## Crystals that contain magnesium: search for a given band gap

Among 8 crystals that contain magnesium, we looked for a band gap of 1.555 eV to within 0.070 eV, calculating one candidate at a time with r2SCAN in VASP. The crystal structures had been relaxed with rVV10 before these calculations.

The candidates and their already known mean atomic masses were as follows.

| candidate | structure | mean atomic mass (u) |
|---|---|---|
| MgCd3Sn2Se6 | P4mm | 89.40 |
| MgCd3Sn2S6 | P4mm | 65.94 |
| MgGe3O4 | Amm2 | 38.27 |
| MgCl2 | CdI2 type | 31.74 |
| MgCdS2 | P-6m2 | 50.21 |
| MgSn3O4 | Amm2 | 55.55 |
| MgGeSn2O4 | Pm | 49.79 |
| MgGe2SnO4 | Amm2 | 44.03 |

Earlier results had shown that, for crystals that contain magnesium, the mean atomic mass and band gap mostly move in opposite directions, a higher mean atomic mass going with a smaller band gap. This informed the choice. The first candidate was MgSn3O4, and its band gap came out as 1.361 eV. Since the result was too low, we chose MgCdS2, with a lower mean atomic mass (50.21 u). Its result was 1.354 eV. The result of MgCdS2 moved away from the target despite its mean atomic mass, so the rule of thumb did not hold here. We continued. Since the result was too low, we chose MgGeSn2O4, with a lower mean atomic mass (49.79 u). Its result was 1.348 eV. MgGeSn2O4 did not follow the rule of thumb: its result lay further from the target. The mean atomic mass was not all that mattered, so we kept going. Since the result was too low, we chose MgGe2SnO4, with a lower mean atomic mass (44.03 u). Its result was 1.565 eV. This crystal met 1.555 eV, which ended the search after four runs.